# Tuning the volume per atom of FeBC (P6_3mc) by biaxial strain in the (11-20) plane

I wanted to know at which biaxial strain in the (11-20) plane the volume per atom of FeBC (P6_3mc) reaches 7.633 Å³, within 0.010 Å³. I answered this with calculations using PET-OMat-S in UPET. The answer has to come from runs at -1, -0.5, 0, +0.5 and +1 %, as I cannot run at any other setting.

A first calculation at +0.5 % gives 7.841 Å³. The current value is too high. From physics, stretching a crystal usually gives it more volume. The next setting is therefore -0.5 %, and there the value is 7.710 Å³.

A straight line through the last two runs reaches the target at about -1.09 %. The nearest setting available is -1 %, which gives 7.638 Å³. With this result the search is finished, after three runs in total.